Which of 15 crystals that contain mercury has a bulk modulus of 44.9 GPa, within 3.0 GPa? We calculate the bulk modulus for one candidate at a time, with SevenNet-l3i5 in SevenNet. Earlier calculations give the volume per atom of each candidate. The table lists them.

```
candidate	volume per atom (Å³)
ZnHgO2 (P3m1)	15.186
Be2Hg2SeS3 (P3m1)	21.050
Cd2HgF6 (P-3m1)	14.230
MgZn2Cd2HgO6 (Cm)	14.760
Cs2HgPbF6 (P4/mmm)	22.024
HgS (wurtzite)	27.116
Cs2HgPBr6 (P4/mmm)	34.547
AuHgGe8 (C222)	21.012
Mg2Hg3O5 (Imm2)	15.886
MgZn2HgTe4 (I-42m)	32.529
ZnHgSeS (R3m)	25.307
Zr4CuHg (P4/mmm)	21.243
Mg6CdHgF16 (C2/m)	12.609
Hg6Se5S (R3)	30.238
Mn2Co4HgGe (R-3m)	12.534
```

For crystals that contain mercury, earlier results link the two properties: when the volume per atom is larger, the bulk modulus is mostly lower. We choose candidates with this in mind. First we calculate Mg6CdHgF16. We get 80.1 GPa. Too high. AuHgGe8 has a larger volume per atom, 21.012 Å³. Its result is 56.7 GPa. The linear estimate gives a volume per atom of about 25.249 Å³. Of the crystals left, ZnHgSeS lies nearest, at 25.307 Å³. We get 48.7 GPa. A straight line through the last two results puts the target at a volume per atom of about 27.347 Å³. HgS comes nearest among those left, with 27.116 Å³. It gives 48.9 GPa. HgS breaks the rule of thumb. Its result moves away from the target. The volume per atom alone does not decide. We continue. We need a lower value, so we move to a larger volume per atom. MgZn2HgTe4 has 32.529 Å³ and gives 38.8 GPa. A straight line through the two latest results points to a volume per atom near 29.260 Å³. The remaining candidate closest to this is Hg6Se5S (30.238 Å³). The calculation yields 43.0 GPa. This is the crystal we are looking for, so the search ends.